**Finding the pressure that gives YSe (rock salt) a chosen volume per atom**

We want to find the pressure at which YSe (rock salt) has a volume per atom of 23.044 Å³, with a tolerance of 0.020 Å³. To do this, we run PBEsol calculations in VASP 6.6.1 at several settings. Runs were not possible at arbitrary settings. We could use 0, 0.5, 1 and 1.5 GPa and no others.

The first run, at 1 GPa, gives 22.792 Å³. The result so far is too low. Since pressure lowers the volume per atom, the next setting should lie on the side that corrects this, so we ran 0 GPa, which gave 23.048 Å³. This result meets the target within the tolerance, so we stopped the search at this point.